Which strain along [110] under uniaxial stress gives Fe2CoNi (P4mm) a mean nearest-neighbour distance of 2.4577 Å, to within 0.0005 Å? Runs with PET-OMat-S in UPET settle the question. You can run the calculation only at 0, +1.5, +3 and +4.5 %.

The first run, at +4.5 %, gives 2.4506 Å. Since the first run sits at an end of the available range and falls short of the target, the search continues on the one side that is left. The next run uses +1.5 % and gives 2.4579 Å. That meets the target within the tolerance. The search ends here, after two runs. The interpolated setting for exactly 2.4577 Å is about +1.58 %.